The runs below seek the thickness of a film with (11-20) faces at which GaAlAs2 (P3m1) has a band gap of 1.4 eV, within 0.1 eV. All of them were carried out with PBEsol in VASP 6.6.1. Because runs are possible only at 4, 8, 12 and 16 Å, any setting outside this list lies beyond what the data set can address.

Starting at 12 Å, the value obtained is 1.1 eV. The value is below the target. Since one run alone does not tell in which direction to go, a second one follows at 16 Å, giving 1.0 eV. The last change went the wrong way. A run on the other side, at 4 Å, returns 1.9 eV. Since the target falls between the values obtained at 4 Å and 12 Å, a run is made at 8 Å, which lies between those settings. It gives 1.4 eV. That result lies close enough to the target of 1.4 eV, and no further runs were needed.